The objective is to find, among 10 crystals that contain gallium, a crystal whose Young's modulus is 147.9 GPa within 3.0 GPa. Each candidate is calculated separately with SevenNet-0 in SevenNet 0.13.0. Earlier calculations provide the formation energy for each candidate. These values are given in the following table.

| candidate | formation energy (eV/atom) |
|---|---|
| Nb2GaInO8 (P2) | -2.2300 |
| Al2Ga4SbN5 (P3m1) | -0.6255 |
| LaLuGa2O6 (P4/mmm) | -2.5098 |
| GaIn3Sb4 (Pm-3m) | 0.0072 |
| AlGaIn6N8 (Cm) | -0.1639 |
| Al3GaB2As6 (P31m) | -0.1582 |
| LuSc3Al2Ga2O12 (R3) | -2.9939 |
| GaIn2BiO6 (R3) | -1.5165 |
| Al4GaB3As8 (Cm) | -0.1155 |
| Al3GaSbAs2P (Pm) | -0.4027 |

Among crystals that contain gallium, a higher formation energy has in earlier results mostly gone with a lower Young's modulus. The choice of candidates is guided accordingly.

1. The search begins with LuSc3Al2Ga2O12. Its Young's modulus is calculated as 203.8 GPa.
2. The result lies above the target, so GaIn2BiO6 is taken next because of its higher formation energy of -1.5165 eV/atom. It gives 130.2 GPa.
3. A linear estimate from the last two results places the target near a formation energy of -1.8718 eV/atom. The closest remaining candidate is Nb2GaInO8, at -2.2300 eV/atom. Its result is 145.3 GPa.

The crystal sought has thus been found after three runs.